Worked example: the pressure at which TiB2 (P6/mmm) reaches a given lattice parameter c

Worked exercise: using PBEsol in Quantum ESPRESSO, determine the pressure for which the lattice parameter c of TiB2 (P6/mmm) equals 3.15 Å to within 0.01 Å. Runs are available at 0, 4, 8, 12 and 16 GPa only, so the answer must be sought among these settings.

Starting at 4 GPa, the result is 3.17 Å. Our value is too high at this stage. Since pressure usually shortens the lattice parameters, the next setting to try is 8 GPa, and it gives 3.15 Å. This is within the tolerance, so the search stops here.